We have 11 hafnium-doped crystals that contain oxygen. We want one with a substitution energy of 1.38 eV, give or take 0.10 eV. Each candidate is calculated separately with PET-OMat-S in UPET. We already know the change in volume per atom for every candidate from earlier calculations. Here they are.

```
candidate  crystal structure                      defect  change in volume (%)
MgAlGaO4                 R3m  Hf-doped, cell of 28 atoms                11.073
YTaO4                   C2/c  Hf-doped, cell of 24 atoms                −3.196
YCuO2                   R-3m  Hf-doped, cell of 28 atoms                −2.116
TiO2                P4_2/mnm  Hf-doped, cell of 24 atoms                 3.015
Ta2O5                   Cmmm  Hf-doped, cell of 28 atoms                 1.204
Y2Si2O7                 C2/m  Hf-doped, cell of 33 atoms                −2.021
MgTa2O6             P4_2/mnm  Hf-doped, cell of 36 atoms                 1.033
Ce2YO3                 P-3m1  Hf-doped, cell of 24 atoms                −1.492
La2TiZnO6                R-3  Hf-doped, cell of 30 atoms                 0.576
LaAgO2                  R-3m  Hf-doped, cell of 28 atoms                −4.231
La2SeO2                P-3m1  Hf-doped, cell of 30 atoms                −2.254
```

Earlier work on hafnium-doped crystals that contain oxygen gives us a hint. If the change in volume per atom is larger, the substitution energy is mostly lower. We follow this hint when choosing. Let us begin with Hf-doped TiO2. Its substitution energy is −1.43 eV. The result is below what we want. We turn to Hf-doped YTaO4, which has a smaller change in volume per atom of −3.196 %. Its calculation gives 1.68 eV. A linear estimate from the last two results places the target near a change in volume per atom of −2.597 %. The closest remaining candidate is Hf-doped La2SeO2, at −2.254 %, giving 1.71 eV. With Hf-doped La2SeO2, we got further from the target. The rule of thumb did not work here. Other things besides the change in volume per atom matter. The search goes on. Since the value exceeds the target, the next candidate has a larger change in volume per atom. This is Hf-doped Ce2YO3 (−1.492 %), which yields 1.29 eV. This is the crystal we were looking for. The search stops here.